Which pressure gives HfAlPd2 (Heusler) a maximum zone-centre phonon frequency without LO shift of 254.44 cm⁻¹ within 2.00 cm⁻¹? Runs with PBEsol in VASP answer this. Of all settings, only 0, 4, 8 and 16 GPa can be used for runs.

At 8 GPa: 264.36 cm⁻¹. Too high. One run does not show which way to go, so a second run at 0 GPa: 241.53 cm⁻¹. A straight line through the last two runs reaches the target at about 4.5 GPa. The nearest available setting, 4 GPa, gives 253.42 cm⁻¹. That matches 254.44 cm⁻¹ within tolerance, and the search stops here, after three runs.